This entry seeks the biaxial strain in its plane at which BiSb3Se6 (single layer) has an ionisation energy of 5.470 eV. A deviation of 0.006 eV is accepted. The runs use revPBE in GPAW. Relaxation of the structures was done separately, with PBEsol. The permitted settings are 0, +0.75, +1.5 and +2.25 %. Runs at other settings are not possible.

At +0.75 % the result is 5.400 eV.

This is too low. One run does not show which way to go. A second run at +1.5 % gives 5.440 eV.

A linear estimate from the last two runs puts the target near +2.06 %. The run is made at +2.25 %, the closest setting. The result is 5.473 eV.

This value counts as a match for the target of 5.470 eV. The search ends here.